Matching a desired elastic constant C13 within a set of crystals that contain zirconium

Which of 13 crystals that contain zirconium reaches an elastic constant C13 of 137 GPa, within 6 GPa? To answer this, I computed the elastic constant C13 of one candidate at a time with LDA in Quantum ESPRESSO.

Earlier calculations provide the mean nearest-neighbour distance for each of the candidates. These values are collected in the table below.

```
candidate           mean nearest-neighbour distance (Å)
ZrH2 (I4/mmm)                                     2.053
ZrSiO4 (I4_1/amd)                                 1.701
ZrSeS (P3m1)                                      2.572
ZrGeO4 (I-4m2)                                    1.916
ZrHfSe4 (P-3m1)                                   2.650
ZrSe2 (CdI2 type)                                 2.657
ZrB2 (P6/mmm)                                     2.044
ZrCO4 (I4_1/amd)                                  1.515
BaZrO3 (I4/mcm)                                   2.227
ZrGe2SnO6 (P4/mmm)                                2.164
ZrAu2 (I4/mmm)                                    2.859
Zr2CN (P4/mmm)                                    2.290
ZrNbO4 (P-4m2)                                    2.055
```

Among crystals that contain zirconium, a larger mean nearest-neighbour distance has in earlier calculations mostly gone together with a lower elastic constant C13, and I relied on this to choose the next candidate. I started the search with ZrGe2SnO6, whose elastic constant C13 came out as 96 GPa. Since the result is below the target, the next candidate was ZrGeO4, with a smaller mean nearest-neighbour distance of 1.916 Å. This gave 145 GPa. A straight line through the last two results puts the target at a mean nearest-neighbour distance of about 1.956 Å. Of the remaining candidates, ZrB2 comes closest, at 2.044 Å, and it gave 137 GPa. With this result inside the tolerance, I identified this crystal as the one sought.